Finding the pressure that gives Nb2Si3C5 (R3m) the wanted mean nearest-neighbour distance

For Nb2Si3C5 (R3m), the task is to tune the pressure until the mean nearest-neighbour distance is 1.9345 Å to within 0.0009 Å. The calculations were done with PBEsol in VASP 6.6.1. For reference, the setup only allows runs at 0, 2, 4 and 6 GPa.

At 0 GPa, the first calculation comes out at 1.9462 Å. As the value is too high and pressure usually brings the atoms closer together, the search shifts to 2 GPa. That run gave 1.9404 Å. Drawing a straight line through the last two results puts the target at roughly 4.0 GPa. The closest available setting, 4 GPa, gives 1.9346 Å. Good enough, as it's inside the tolerance, and the search ends there.

For reference, this table lists every run from above in the order they were done.

```
pressure (GPa),mean nearest-neighbour distance (Å)
0,1.9462
2,1.9404
4,1.9346
```